# Search over biaxial strain in its plane for a set minimum direct gap of Si3H (single layer)

The question is which biaxial strain in its plane brings the minimum direct gap of Si3H (single layer) to 1.22 eV, within 0.03 eV. Calculations with LDA in GPAW answer it. The set of possible settings is limited to -2, -1, 0, +1 and +2 %.

First setting: 0 %. Result: 1.38 eV.

The value exceeds the target. One run cannot show which way to go. A second run at −1 % gives 1.54 eV.

A straight line through the last two runs reaches the target near +1.0 %. The nearest available setting is +1 %. It gives 1.22 eV.

This is close enough to 1.22 eV. The search is complete.